## ZrO2 (P4_2/nmc): choice of strain along [100] under uniaxial stress for a target band gap

The target is a band gap of 3.958 eV for ZrO2 (P4_2/nmc), with a tolerance of 0.008 eV. The setting varied is strain along [100] under uniaxial stress. Each run is a PBEsol calculation in VASP. Runs are available only at -1, 0, +1 and +2 %.

The first run, at +1 %, gives 3.936 eV. The value lies below the target. A second point is needed. At +2 %, the result is 3.894 eV. The last change took the value further from the target. The next setting is -1 %, in the other direction. It gives 3.990 eV. A straight line through the last two runs reaches the target at about 0.0 %. The nearest available setting is 0 %. It gives 3.978 eV. The results for 0 % and +1 % lie on either side of 3.958 eV. These two settings are neighbours, so nothing lies between them. Neither is close enough. 0 % comes closest, with 3.978 eV. Interpolating in a straight line gives about +0.5 %.